Determination of the biaxial strain in the (001) plane at which Mg2Si (antifluorite) attains a target maximum zone-centre phonon frequency without LO shift

The aim was to find the biaxial strain in the (001) plane at which the maximum zone-centre phonon frequency without LO shift of Mg2Si (antifluorite) reached 203 cm⁻¹ within 1 cm⁻¹. This was determined from SevenNet-l3i5 calculations in SevenNet. The grid of settings comprised -2.25, -1.5, -0.75 and 0 % only.

The initial setting was 0 %, giving 197 cm⁻¹.

A value that was too low came from the first run, which used an extreme setting. The remaining settings all lay on one side, so -0.75 % was taken next, with a result of 203 cm⁻¹.

This lay close enough to the target of 203 cm⁻¹, and the search stopped after two runs.